The aim was to find the share of Se replaced by S at which the band gap of MgSe (NiAs type) reached 3.5 eV, within 0.1 eV. This was answered with DD-PBE0 calculations in the unnamed code. The crystal structures had been relaxed with r2SCAN beforehand. No runs were possible between or beyond the listed settings, which were 0, 16.7, 66.7, 83.3 and 100 %.

The first run, at 16.7 %, gave 3.7 eV. The value was too high. With only one run, the direction was unknown, so a second run followed at 66.7 %, giving 4.4 eV. A straight line through the last two runs reached the target at about 2 %. The nearest setting available, 0 %, gave 3.5 eV. That met the target of 3.5 eV within the tolerance, so the search stopped.